My aim was a crystal with a minimum direct gap of 1.038 eV, within 0.100 eV, chosen from 11 crystals that contain arsenic. I calculated each candidate's minimum direct gap in turn with MS2 in VASP.

Before choosing, it helps to look at the mean nearest-neighbour distance of the candidates, which earlier calculations have already supplied. The table below gathers them.

| candidate | mean nearest-neighbour distance (Å) |
|---|---|
| Sn3As4 (P-43m) | 2.643 |
| B6As (R-3m) | 1.778 |
| Al2InSb2As (P3m1) | 2.630 |
| KAs4ClO6 (P6/mmm) | 2.068 |
| KAs4IO6 (P6/mmm) | 2.083 |
| RuAs2 (Pnnm) | 2.444 |
| Al3Ga2Sb4As (Imm2) | 2.605 |
| AlBAs2 (R3m) | 2.179 |
| AlGaBiAs (I2_12_12_1) | 2.533 |
| Li2TaAsO6 (P4/m) | 1.947 |
| ScAs (zinc blende) | 2.647 |

Earlier results for crystals that contain arsenic show that those with a larger mean nearest-neighbour distance mostly have a smaller minimum direct gap, and I used this to guide my choice.

1. I started with Li2TaAsO6, which gives 2.101 eV.
2. The value is too high, so the next candidate has a larger mean nearest-neighbour distance: AlBAs2, at 2.179 Å, giving 1.113 eV.

This is the crystal I was looking for, and the search ends after two runs.